# Tuning the lattice parameter c of Ti (hcp) through the share of Ti replaced by Ga

To find where the lattice parameter c of Ti (hcp) equals 4.5823 Å within 0.0001 Å, we vary the share of Ti replaced by Ga and calculate each setting with HSEsol in the unnamed code. We compute this quantity only at 0, 2.08, 3.12 and 5.56 %.

At 5.56 %, the calculation yields 4.5702 Å. The search starts at one end of the range, where the value turns out too low. The remaining settings all lie on one side, and the run with 2.08 % returns 4.5826 Å.

Since the results at 2.08 % and 5.56 % bracket the target, we choose 3.12 %, between them, and obtain 4.5824 Å. This result lies within the tolerance, and the search ends.